Which of 10 crystals that contain aluminium has an effective hole mass of 0.152 mₑ, within 0.030 mₑ? To answer this, we calculated the effective hole mass of the candidates one at a time, with PBEsol in SIESTA.

For each of the candidates, the minimum direct gap is available from previous calculations, as shown below.

| candidate | minimum direct gap (eV) |
|---|---|
| Al2InAsP2 (I-4m2) | 1.7 |
| Al3Ga2Sb4As (Imm2) | 0.5 |
| YScAl2O6 (Fm-3m) | 1.8 |
| YAlN2 (R-3m) | 2.0 |
| Al4In4Sb5As3 (Pmm2) | 0.3 |
| YAl3N4 (C2/m) | 2.0 |
| La2ScAlO6 (I4/m) | 3.5 |
| AlGa2N3 (Imm2) | 2.5 |
| Al2O3 (R-3) | 5.7 |
| Al3As2P (I-4m2) | 1.8 |

The selection was guided by the trend seen earlier for crystals that contain aluminium, in which a larger minimum direct gap mostly comes with a larger effective hole mass.

1. A first calculation, for YAl3N4, yielded an effective hole mass of 0.643 mₑ.
2. That was higher than wanted, so the search continued with Al4In4Sb5As3, which has a smaller minimum direct gap at 0.3 eV. Its result was 0.082 mₑ.
3. A linear estimate from the latest two points places the target at a minimum direct gap of about 0.5 eV, and Al3Ga2Sb4As, whose minimum direct gap of 0.5 eV is closest among those left, gave 0.108 mₑ.
4. This is too low, so we turned next to a crystal with a larger minimum direct gap, namely Al2InAsP2, whose minimum direct gap is 1.7 eV. It gave 0.249 mₑ.

Taken together, the results so far and the rule that guided the search place the wanted crystal at a minimum direct gap between 0.5 eV and 1.7 eV, yet none of the untried candidates falls in that range, so the search ends here without a match. The closest result was that of Al3Ga2Sb4As, at 0.108 mₑ.